Adjusting the transverse strain of WMo2S6 (P3m1) by strain along [11-20] under uniaxial stress

At which strain along [11-20] under uniaxial stress does WMo2S6 (P3m1) attain a transverse strain of −0.44 %, within a tolerance of 0.04 %? Calculations with PBE+D3(BJ) in VASP are used to answer this. The set of admissible settings is restricted to -2, -1, +1 and +2 %.

A first calculation is carried out at −2 %. It gives 0.42 %. At this stage the result is too high. It is known that a crystal that is stretched in one direction usually shrinks across it. The search therefore moves to +1 %, where the calculated value is −0.22 %. On a linear estimate from the last two runs, the target lies near +2.0 %. The closest setting available is +2 %, and the result there is −0.44 %. This result is within the tolerance, and the search ends after three runs.